# Locating a crystal with a specified effective electron mass among crystals of space group Pmn2_1

To find a crystal among 9 crystals of space group Pmn2_1 with an effective electron mass of 0.20 mₑ, within 0.01 mₑ, the candidates were calculated one by one with PBEsol, using SIESTA.

Earlier calculations had provided the band gap for every candidate. These values are given in the following table.

```
candidate,band gap (eV)
GaInS2,1.2
KLaSiCO6,3.7
Ag3PS4,1.2
TaNbO5,1.8
GaAgHg2S4,0.4
Mg2GaAgS4,2.2
AlInSe2,0.8
Au3PS4,0.9
AlInS2,1.2
```

Earlier results for crystals of space group Pmn2_1 showed that those with a larger band gap mostly had a larger effective electron mass, and this guided the choice of candidates. First, GaInS2 was calculated, with a result of 0.26 mₑ. Since the result was too high, the next candidate was chosen with a smaller band gap. This was Au3PS4 (0.9 eV), which gave 0.48 mₑ. Contrary to the rule of thumb, Au3PS4 moved the result away from the target. The band gap evidently did not decide the outcome on its own, and the search went on. As the result lay above the target, GaAgHg2S4 was taken next for its smaller band gap of 0.4 eV, and it gave 0.06 mₑ. From the last two results, a straight line suggested a band gap of about 0.6 eV. Among those left, AlInSe2 was nearest at 0.8 eV, and its result was 0.20 mₑ. The search therefore ended with this crystal, which came within the tolerance of the target.